Crystals that contain bismuth: screening by formation energy

Goal: find, among 8 crystals that contain bismuth, a crystal whose formation energy is −0.6368 eV/atom within 0.0600 eV/atom. Calculations use PBEsol in VASP, one candidate at a time.

Mean nearest-neighbour distances for each candidate, from earlier calculations:

| candidate | structure | mean nearest-neighbour distance (Å) |
|---|---|---|
| AgMo2BiO8 | I-4 | 1.8970 |
| Bi3As5 | R3m | 2.6704 |
| Ca2Bi | I4/mmm | 3.2303 |
| InBiO3 | Cm | 2.0970 |
| Bi2Sb2P3Br3 | Cm | 2.5956 |
| Ca8Bi4SO | Cmmm | 2.7087 |
| CuPbBi2 | P4/mmm | 3.0579 |
| BiP3Te4Se2 | Imm2 | 2.7930 |

Within crystals that contain bismuth, earlier results mostly pair a larger mean nearest-neighbour distance with a higher formation energy. The selection follows this.

1. Starting with AgMo2BiO8, the result is −1.6879 eV/atom.
2. Since this falls short, a candidate with a larger mean nearest-neighbour distance is chosen: Bi2Sb2P3Br3 (2.5956 Å), which returns −0.0137 eV/atom.
3. Too high. Next is InBiO3, which has a smaller mean nearest-neighbour distance (2.0970 Å), giving −1.4138 eV/atom.

No crystal found for the target of −0.6368 eV/atom. According to the guiding rule and the results collected, a suitable crystal would have its mean nearest-neighbour distance somewhere from 2.0970 Å to 2.5956 Å. None of the remaining untried candidates has a mean nearest-neighbour distance in that window. Closest was Bi2Sb2P3Br3, at −0.0137 eV/atom.